Target: an electron affinity of 1.596 eV within 0.080 eV. Candidates: 11 films with (100) faces. Calculations: HSE06, the unnamed code, one at a time. All structures were first relaxed with PBEsol.

Band gap of the candidates, from earlier calculations:

| candidate | crystal structure | film | band gap (eV) |
|---|---|---|---|
| Cs3Rb3IBr2Cl3(100) | Cmm2 | 8.7 Å | 4.67 |
| Ba2Cu2O3(100) | – | 13 Å, Ba at the surface | 3.27 |
| BaCu2PbO3(100) | – | 13 Å, Pb at the surface | 1.98 |
| PbClF(100) | P4/nmm | 6.1 Å | 4.36 |
| KLaHf2O6(100) | I-42m | 11.4 Å | 5.27 |
| Sc4AlN5(100) | I4/m | 13.9 Å | 1.52 |
| GaCuO2(100) | Pna2_1 | 13.3 Å | 1.03 |
| SrTiO3(100) | I4/mcm | 11.0 Å | 4.07 |
| Ca4As2O(100) | I4/mmm | 4.5 Å | 1.46 |
| Sr2Fe2Se2OF2(100) | I4/mmm | 4.0 Å | 1.84 |
| Sr2SO3(100) | – | 10 Å, S at the surface | 3.25 |

Among films with (100) faces, a larger band gap has mostly gone with a smaller electron affinity in earlier results. The choice of candidate follows this trend.

1. First candidate: Ca4As2O(100), with an electron affinity of 1.946 eV.
2. Above the target, so the choice moves to a larger band gap. BaCu2PbO3(100) (1.98 eV) gives 3.142 eV.
3. Result for BaCu2PbO3(100): further from the target, against expectation from band gap. The search continues nonetheless. Since the last result is too high, the next candidate has a larger band gap: SrTiO3(100), at 4.07 eV, giving 3.214 eV.
4. With SrTiO3(100), the result moved away from the target. The rule of thumb fails here, so band gap is not the only factor. The search continues. Since the last result is too high, the next candidate has a larger band gap: KLaHf2O6(100), at 5.27 eV, giving 1.590 eV.

The result matches the target 1.596 eV, so this is the crystal looked for. The search stops after four runs.